This search targets a mean nearest-neighbour distance of 2.464 Å, within 0.005 Å, for BaZrCl2O2 (P4mm), varying the pressure. All runs use PBEsol in Quantum ESPRESSO. Runs can be performed at 0, 4, 8 and 16 GPa, and at no other setting.

The first run, at 0 GPa, gives 2.487 Å. It is known that pressure usually brings the atoms closer together. As the value was too high, the search moved to 8 GPa, and the result was 2.433 Å.

A straight line through the last two runs reaches the target at about 3.4 GPa. The nearest available setting is 4 GPa, which gives 2.465 Å. This is within the tolerance, and the search was stopped after three runs.